## Setting the thickness of a film with (11-20) faces so that Si2GeC (P3m1) has the required mean nearest-neighbour distance

Find the thickness of a film with (11-20) faces that brings the mean nearest-neighbour distance of Si2GeC (P3m1) to 1.9260 Å within 0.0040 Å. Calculations use PBEsol in GPAW. The runs are restricted to 3.4, 5.1, 6.8 and 8.6 Å, and no other settings are available.

We start at 8.6 Å and obtain 2.0089 Å.

The first run, at the outermost setting, gave a value that is too high. With that, the search can only move in one direction. Next comes 6.8 Å, with a result of 1.9963 Å.

Continuing in the same direction, at 5.1 Å the result is 1.9953 Å.

The step was in the correct direction yet fell short, so we move further, to 3.4 Å, and obtain 1.9270 Å.

This falls within the tolerance, which ends the search.

All the runs mentioned so far are given in the table below, in the order of calculation.

<table>
<tr><th>thickness (Å)</th><th>mean nearest-neighbour distance (Å)</th></tr>
<tr><td>8.6</td><td>2.0089</td></tr>
<tr><td>6.8</td><td>1.9963</td></tr>
<tr><td>5.1</td><td>1.9953</td></tr>
<tr><td>3.4</td><td>1.9270</td></tr>
</table>